We ask at which share of S replaced by Se the electron affinity of ZrHf2S6 (single layer) reaches 5.022 eV within 0.006 eV, and answer this with HSE03 calculations in VASP 6.6.1. A relaxation with PBEsol provides the crystal structures used here. We compute this quantity only at 0, 16.7, 58.3, 91.7 and 100 %.

A first calculation at 58.3 % gives 4.997 eV.

This is too low, and a single run does not show which way to go, so we add a second run at 91.7 %, which gives 4.969 eV.

Drawing a straight line through the two latest results places the target at about 28.5 %. At the nearest setting, 16.7 %, we find 5.019 eV.

The result meets the tolerance, and no further runs are needed.